# Locating the number of layers at which MoS2 (P6_3/mmc) reaches the wanted electron affinity

At which number of layers does the electron affinity of MoS2 (P6_3/mmc) come to 4.295 eV, within 0.007 eV? We answer this with PBE+rVV10L runs in VASP. The only settings we can calculate are 1, 2, 3 and 5 layers.

At 2 layers the calculation returns 4.218 eV.

That is too low, and one run does not show which way to go. A second run at 3 layers gives 4.290 eV. The value is close enough to 4.295 eV, so the search closes after two runs.